Finding the share of S replaced by P that gives YS (rock salt) a chosen density of states near the Fermi level

At which share of S replaced by P does the density of states near the Fermi level of YS (rock salt) reach 0.41 states/eV per atom, to within 0.01 states/eV per atom? We answer this with PBEsol calculations in VASP. Keep in mind that runs can be done only at 0, 25, 50 and 75 %.

Starting at 25 %, we get 0.36 states/eV per atom. We are below the target and cannot yet tell which way to move, so we run at 0 %. The result is 0.42 states/eV per atom. This meets the target of 0.41 states/eV per atom within the tolerance, so no further runs are needed. In total the search took two runs.